### Finding the share of As replaced by P at which CoNiAs2 (Pmma) reaches a chosen density

Problem: at which share of As replaced by P does the density of CoNiAs2 (Pmma) reach 7.9 g/cm³, within 0.1 g/cm³? We answer this with LDA calculations in CP2K. Calculations are available only at the following settings: 0, 25, 50, 75 and 100 %.

To start, we try 0 %, which gives 8.4 g/cm³. Here the first result is too high, and it came from an extreme setting. That leaves settings on one side only. Taking 25 % next, we obtain 7.9 g/cm³. With this result inside the tolerance, the search ends after two runs.